This section describes a search: at which biaxial strain in the (001) plane does the volume per atom of Mo2N (I4_1/amd) come to 12.190 Å³, within 0.004 Å³? The calculations were done with CHGNet 0.3.0, using the chgnet package. The choice is limited to -2.4, -1.2, 0, +1.2 and +2.4 %. Runs at other settings are not possible.

The first run, at 0 %, gives 12.196 Å³.

The result so far is too high, and stretching a crystal usually gives it more volume. On that basis the search continues with −1.2 %, which returns 12.187 Å³.

This meets the target of 12.190 Å³ within the tolerance, so no further runs are needed.